**Screening crystals of space group Pmmn for a specified mean nearest-neighbour distance**

Candidates: 11 crystals of space group Pmmn. Target: a mean nearest-neighbour distance of 2.18 Å, within 0.02 Å. Method rev-vdW-DF2, code VASP, one candidate per run. Known values of mean atomic mass for the candidates:

```json
[
  {"candidate": "NiSBr", "mean atomic mass (u)": 56.9},
  {"candidate": "VClO", "mean atomic mass (u)": 34.1},
  {"candidate": "GaInN2", "mean atomic mass (u)": 53.1},
  {"candidate": "WMoSe4", "mean atomic mass (u)": 99.3},
  {"candidate": "AlClO", "mean atomic mass (u)": 26.1},
  {"candidate": "InBN2", "mean atomic mass (u)": 38.4},
  {"candidate": "Sb2O3", "mean atomic mass (u)": 58.3},
  {"candidate": "MoTeSe", "mean atomic mass (u)": 100.8},
  {"candidate": "TiTaC2", "mean atomic mass (u)": 63.2},
  {"candidate": "FeClO", "mean atomic mass (u)": 35.8},
  {"candidate": "CrBrO", "mean atomic mass (u)": 49.3}
]
```

The choice follows a trend seen in earlier results for crystals of space group Pmmn: where the mean atomic mass is higher, the mean nearest-neighbour distance is mostly larger. The first candidate is VClO, with a calculated mean nearest-neighbour distance of 2.08 Å. The result falls short of the target. Next is a crystal with a higher mean atomic mass, InBN2 (38.4 u), which gives 1.62 Å. The result for InBN2 moved away from the target, against the rule of thumb. Mean atomic mass alone does not decide the outcome. The search continues. To bring the value up, WMoSe4 is taken next, with a higher mean atomic mass of 99.3 u. It gives 2.54 Å. The result exceeds the target. Next is a crystal with a lower mean atomic mass, TiTaC2 (63.2 u), which gives 2.18 Å. This is the crystal sought, and the search ends.